**Choice of strain along [010] under uniaxial stress for a target minimum direct gap in SiGeO4 (Cmmm)**

Problem: at which strain along [010] under uniaxial stress does the minimum direct gap of SiGeO4 (Cmmm) reach 2.962 eV, within 0.010 eV? Calculations with PBEsol in Quantum ESPRESSO answer this. Runs can be carried out at 0, +1, +2 and +3 % and at no other setting.

A first calculation at 0 % returns 3.059 eV. The first run lies at a limit of the range, and its result is too high. Only one direction is left. The run at +1 % gives 2.968 eV. The deviation from the target 2.962 eV is within the tolerance. The search ends here.